Determination of the pressure that yields a prescribed volume per atom in LiLaCdP2 (Pmmm)

A sequence of runs with PBEsol in VASP 6.6.1 is carried out to identify the pressure at which the volume per atom of LiLaCdP2 (Pmmm) equals 18.013 Å³ within 0.100 Å³. The settings considered here are restricted to 0, 2.5, 5 and 10 GPa.

At 0 GPa, a value of 19.152 Å³ is obtained.

It is known that pressure lowers the volume per atom. With the current value too high, the calculation was therefore repeated at 2.5 GPa, which yielded 18.534 Å³.

A straight line through the last two runs reaches the target at about 4.6 GPa. The nearest available setting, 5 GPa, gives 18.011 Å³.

The result is therefore sufficiently close to the target of 18.013 Å³, and no further runs were needed.